For GeSb2S4 (I-4m2), we vary the pressure and calculate the change in volume per atom with SevenNet-l3i5 in SevenNet until it meets -3.1 %, within 0.1 %. We can run calculations only at 0.5, 1, 1.5 and 2 GPa.

Starting at 1 GPa, the calculation gives -1.6 %.

This is too high, and one run does not show which way to move, so the second run goes to 1.5 GPa. It gives -2.3 %.

A linear estimate from the last two runs puts the target near 2.07 GPa. We run at 2 GPa, the closest available setting, and obtain -3.1 %.

The search ends at 2 GPa with -3.1 %, close enough to -3.1 %, after three runs.